The density of Rh (fcc) is to reach 12.97 g/cm³, within 0.02 g/cm³, by choice of the pressure. Runs use PBEsol in the unnamed plane-wave code. Calculations can be run at 0, 4, 8 and 12 GPa only.

The first run, at 12 GPa, gives 13.13 g/cm³.

So far the result is too high, and because pressure raises the density, the search moves to 8 GPa: 12.98 g/cm³.

That is close enough to the target, so the search stops here.